We wish to know the biaxial strain in the (0001) plane at which the volume per atom of In5BiSb4 (R3m) comes to 36.90 Å³, give or take 0.06 Å³. Calculations with PET-OMat-S+D3(BJ), carried out in UPET, will settle the question. We are restricted to the settings 0, +0.8, +1.6 and +2.4 %, since runs are possible at these and at no others.

The first run, at 0 %, gives 35.79 Å³. As the current value is too low and stretching a crystal usually gives it more volume, the search moves to +0.8 %. This gives 36.13 Å³. The straight line through the last pair of points crosses the target at about +2.61 %, so the next run is at +2.4 %, the nearest setting. It yields 36.92 Å³. This is within the tolerance, so the search stops here.